**Biaxial strain in the (001) plane as a control on the minimum direct gap of Na2GeO3 (Cmc2_1)**

For Na2GeO3 (Cmc2_1), the question is which biaxial strain in the (001) plane yields a minimum direct gap of 3.859 eV within 0.010 eV. Calculations with r2SCAN, carried out in VASP 6.6.1, provide the answer. Calculations are available only at the following settings: -3, -1.5, 0, +1.5 and +3 %.

Starting at 0 %, the result is 4.015 eV. The value lies above the target. Since one run alone cannot show the direction, we try −3 % next and obtain 4.094 eV. The direction of that step was wrong. Trying +3 % on the other side instead, the result is 3.863 eV. The value falls within the tolerance, and the search stops here, having used three runs.